## Selection by ionisation energy among films with (001) faces

The ionisation energy of 12 films with (001) faces is computed candidate by candidate at the PBE level in GPAW 26.7.0 until a value of 7.0 eV within 0.1 eV is obtained.

Earlier calculations provide the band gap of every candidate, and these values are collected below.

```
candidate        crystal structure              film  band gap (eV)
Ag2CO3(001)                 P2_1/m            15.0 Å          0.786
BaAg2SnSe4(001)               I222             4.3 Å          1.536
SiGe(001)                     Pmma  22.4 Å, H-capped          0.719
AlN(001)                 rock salt            10.1 Å          3.289
GeTe(001)                     Pnma             8.5 Å          0.617
ScAlO3(001)                   C2/m             6.4 Å          3.919
KBH4(001)                    F-43m            10.0 Å          5.769
ZnBi(001)                     Pbca             8.5 Å          0.254
Na3AsS4(001)               P-42_1c            14.4 Å          1.719
Si3Ge(001)                    Cmcm   5.9 Å, H-capped          1.520
HfO2(001)                   P2_1/c             5.3 Å          4.281
Si(001)                       Ia-3   6.7 Å, H-capped          0.740
```

Among films with (001) faces, a higher ionisation energy has mostly been found together with a larger band gap in earlier work. The selection is guided accordingly.

Calculation of the first candidate, Ag2CO3(001), gives 6.1 eV.

The result lies below the target, and the next candidate is therefore BaAg2SnSe4(001), whose band gap is larger at 1.536 eV. A value of 5.6 eV is obtained.

This result for BaAg2SnSe4(001) runs counter to the rule of thumb, so the band gap cannot be the sole determining factor. The search continues with the remaining candidates. As the result is too low, HfO2(001) is calculated next, its band gap of 4.281 eV being larger. It yields 7.1 eV.

This crystal is therefore the one sought, and the search was ended after three runs.